### Tuning the mean nearest-neighbour distance of TaNb3N4 (P-6m2) by strain along [0001] under uniaxial stress

Exercise: at which strain along [0001] under uniaxial stress does the mean nearest-neighbour distance of TaNb3N4 (P-6m2) reach 2.209 Å, within 0.001 Å? We answer this with PET-OMAD-S calculations in UPET. Consider only -1.5, -0.75, 0, +0.75 and +1.5 %, since runs at any other setting are not possible here.

Start with -1.5 %. The result is 2.197 Å.

The value so far is too low. Since stretching a crystal usually moves its atoms apart, the next setting is -0.75 %. It gives 2.201 Å.

The line through the two most recent results meets the target at roughly +0.75 %. Rounded to an available setting, this is +0.75 %, giving 2.211 Å.

The results at -0.75 % and +0.75 % bracket the target. A run at 0 % follows and gives 2.206 Å.

The search ends without a setting that meets the target 2.209 Å. The results for the neighbouring settings 0 % and +0.75 % bracket it, yet both lie outside the tolerance. Setting +0.75 % comes closest, with 2.211 Å. By linear interpolation, the target would be reached at about +0.45 %.